Screening crystals that contain iridium by Fermi velocity

The aim is to find, among 10 crystals that contain iridium, a crystal whose Fermi velocity comes to 3.66 ×10⁵ m/s within 0.08 ×10⁵ m/s. The Fermi velocity of one candidate at a time is calculated with PBEsol in Quantum ESPRESSO. The calculations start from crystal structures that had previously been relaxed with PBE. For every candidate, the mean atomic mass is known in advance and is listed in the following table.

```
candidate  structure  mean atomic mass (u)
AgIrW2          Pmm2                 166.9
Co2NiIr         Pmm2                  92.2
Ir2Ru      CdI2 type                 161.8
TiAlCoIr        Pmmm                  81.5
IrMo2       fluorite                 128.0
PdIr2         I4/mmm                 163.6
CoIr       NiAs type                 125.6
IrRuSiGe        P4mm                  98.5
Co3Ir           Pmm2                  92.3
Co2NiIr       P4/mmm                  92.2
```

Since earlier results for crystals that contain iridium show that those with a higher mean atomic mass mostly also have a higher Fermi velocity, the mean atomic mass served as a guide in choosing the next candidate.

For IrRuSiGe, the first crystal tried, the result is 4.75 ×10⁵ m/s. Being above the target, this calls for a lower mean atomic mass. The next candidate is therefore TiAlCoIr, whose mean atomic mass of 81.5 u leads to 3.66 ×10⁵ m/s. This crystal is the one that was looked for, and the search stopped here.